Here is how I searched 12 crystals of space group P3m1 for a mean nearest-neighbour distance of 2.1979 Å, within 0.0200 Å. The runs used SevenNet-l3i5 in SevenNet, one candidate at a time. Each candidate's mean atomic mass was already available:

| candidate | mean atomic mass (u) |
|---|---|
| Ni2Pt2SiGe | 101 |
| HfNbCrN3 | 61 |
| Al2Ga4As3N3 | 50 |
| SiGe3Sn2 | 81 |
| ZnHgAsBr | 105 |
| GdScO3 | 50 |
| ZrSi3O8 | 25 |
| NaLiAl2S4 | 27 |
| ZrMoCN | 53 |
| TaNbCN | 75 |
| TiSi2GeSn2C2 | 55 |
| HfSiSnC | 84 |

Among crystals of space group P3m1, a higher mean atomic mass mostly goes with a larger mean nearest-neighbour distance. That guides the choice here.

The first run was for Al2Ga4As3N3. It gave a mean nearest-neighbour distance of 2.1401 Å. The value was too low, so the next candidate needed a higher mean atomic mass. TiSi2GeSn2C2 has 55 u. Its result was 2.2042 Å. That matches 2.1979 Å within the tolerance. This is the one. It took two runs.